This memo describes a search among 10 crystals of four elements for one with a shear modulus of 42 GPa, within 4 GPa. Candidates are calculated one by one with SevenNet-l3i5 in SevenNet. The following table summarises the volume per atom of the candidates, taken from earlier calculations.

| candidate | structure | volume per atom (Å³) |
|---|---|---|
| NbCu3SeS3 | R3m | 21.7 |
| Ba2SrNb3O9 | Cmmm | 14.1 |
| Zr2Cr2ReW | C2/m | 16.8 |
| PdIr3Si2Ge2 | Pm | 15.2 |
| AlIn3Bi2P2 | R3m | 31.2 |
| Li2TaNbSe6 | R-3 | 21.9 |
| TiV4CN4 | P3m1 | 8.9 |
| HfSi2SnO8 | P-1 | 10.2 |
| Mg2ZnCdO4 | Pm | 13.4 |
| Y2ScBN4 | I4/mmm | 12.5 |

Within crystals of four elements, earlier results show a lower shear modulus for most of those with a larger volume per atom. This serves as a guide in choosing among the candidates.

The first candidate is HfSi2SnO8, whose shear modulus comes out as 119 GPa. To lower the result, the next crystal has a larger volume per atom: NbCu3SeS3, at 21.7 Å³. Its calculation gives 17 GPa. A linear estimate from the last two results places the target near a volume per atom of 18.9 Å³. The closest remaining candidate is Zr2Cr2ReW, at 16.8 Å³. Its result is 35 GPa. From a straight line through the previous two results, the target should lie at a volume per atom of about 14.9 Å³. The nearest remaining crystal, PdIr3Si2Ge2 at 15.2 Å³, gives 40 GPa. This is the crystal in question, and no further candidates are examined.